The in-plane stress of Al2Ru (I4/mmm) is to be brought to 3.14 GPa, within 0.30 GPa. The required biaxial strain in the (001) plane is found by runs with PBE, done in VASP. Runs are possible only at -1, -0.5, +0.5 and +1 %.

At +0.5 %, a first value of 1.55 GPa is obtained.

+1 % is chosen next. The reason is that the current value is too low and more stretching needs more tensile stress. The run at +1 % gives 3.05 GPa.

This is within the tolerance, and the search ends.